For Al10CoMo (R-3), the biaxial strain in the (0001) plane giving a volume per atom of 15.28 Å³ within 0.02 Å³ is located by calculations with PET-OMat-S in UPET. Runs can be performed at 0, +0.8, +1.6 and +2.4 %, and at no other setting.

A first calculation at 0 % gives 15.12 Å³.

It is known that stretching a crystal usually gives it more volume. As the value was too low, the search moved to +0.8 %, and the result was 15.28 Å³. This meets the target within the tolerance. In total, two runs were needed.